The aim was a static permittivity of 27.2 for HfNF (half-Heusler), with a tolerance of 0.1, reached by varying the strain along [111] under uniaxial stress. All runs were done in VASP 6.6.1 at the PBEsol level. Runs were available for -3.6, -2.4, -1.2 and 0 %, and only for these.

The run at 0 % came first and yielded 28.3. The first run used a setting at one end of the range and gave a value that was too high. The search therefore moved to the only side left and tried −1.2 %, which gave 27.9. A linear estimate from the last two runs put the target at about −3.3 %. The run was made at −3.6 %, the closest setting available, and gave 27.2. This was within the tolerance, and the search ended after three runs.